Among 14 crystals of space group Pmm2, a crystal is sought whose estimated Vickers hardness is 3.34 GPa, to within 0.20 GPa. For this purpose the estimated Vickers hardness is calculated candidate by candidate with PET-OMAD-S using UPET 0.3.1. Earlier calculations provide the bulk modulus for every candidate. These values are collected in the following table.

```
candidate     bulk modulus (GPa)
In6Sb3AsP2                 48.89
AlGaSbP                    63.24
Al4GaInAs4P2               68.57
Si2Ge3Sn3                  55.81
InB3Sb4                    80.05
Ga4SbAs2P                  62.10
B4SbAs2P                  133.08
Al4SbAs2P                  65.50
Al6Sb3AsP2                 62.54
GaIn3As3N                  68.44
In4SbAs2P                  51.85
Al4As3P                    70.80
Si11Ge                     85.95
Ga6Sb3AsP2                 58.77
```

In earlier results for crystals of space group Pmm2, the estimated Vickers hardness mostly rises with the bulk modulus, a higher bulk modulus going with a higher estimated Vickers hardness. This trend guides the selection.

A value of 5.62 GPa results for Al4As3P, the first candidate.

Since the value exceeds the target, a candidate with a lower bulk modulus is chosen, namely In4SbAs2P (51.85 GPa). The calculation yields 3.56 GPa.

A straight line through the last two points meets the target at a bulk modulus of about 49.83 GPa. The candidate nearest to this among those left is In6Sb3AsP2 (48.89 GPa), which gives 3.31 GPa.

With this, the crystal that was sought has been found.